Using PBE+D3(BJ) in VASP 6.6.1, we searched for the biaxial strain in the (100) plane at which the volume per atom of Bi4AsTe4I (C2/m) equalled 33.46 Å³ within 0.04 Å³. Runs could be carried out only at 0, +1, +2 and +3 %, so the search was restricted to these settings.

The search started with a run at 0 %, which gave 32.93 Å³. At this stage the value was too low. It is known that stretching a crystal usually gives it more volume. The search therefore continued with +2 %, and the result was 33.45 Å³. This fell within the tolerance, so the search was complete after two runs.